**Searching crystals of three elements for a chosen Debye temperature**

We have 11 crystals of three elements. We want one with a Debye temperature of 408.4 K, give or take 20.0 K. Each candidate is calculated separately with PBE in GPAW.

Here are the candidates with their mean atomic mass. These values are known in advance.

| candidate | structure | mean atomic mass (u) |
|---|---|---|
| ZrTa2B6 | R-3m | 57.6 |
| SiGe5C2 | P-42m | 51.9 |
| ZnCd2S3 | P3m1 | 64.4 |
| Si6GeSn | P-42m | 45.0 |
| Rb2TeBr6 | Fm-3m | 86.4 |
| RbCdCl3 | cubic perovskite | 60.8 |
| Rb2SnBr6 | Fm-3m | 85.5 |
| TiMoGe2 | P-6m2 | 72.3 |
| BaTiO3 | cubic perovskite | 46.6 |
| LiMg2Ga | Heusler | 31.3 |
| Sc2PBr3 | P4/mmm | 60.1 |

Here is a useful pattern from earlier results. Among crystals of three elements, the Debye temperature is mostly lower when the mean atomic mass is higher. This guides the search.

We start with SiGe5C2. The calculation gives 466.6 K. The target is lower than this. We move to a crystal with a higher mean atomic mass. That is ZrTa2B6, at 57.6 u. The result is 717.4 K. Here the rule of thumb fails. ZrTa2B6 moved us away from the target. The mean atomic mass does not explain everything. We continue. Since the value is too high, the next choice is Rb2TeBr6, with a higher mean atomic mass of 86.4 u. Its result is 108.7 K. A linear estimate from the last two results places the target near a mean atomic mass of 72.2 u. The closest remaining candidate is TiMoGe2, at 72.3 u, giving 407.3 K. Here we have found the crystal we were looking for. No more candidates need checking.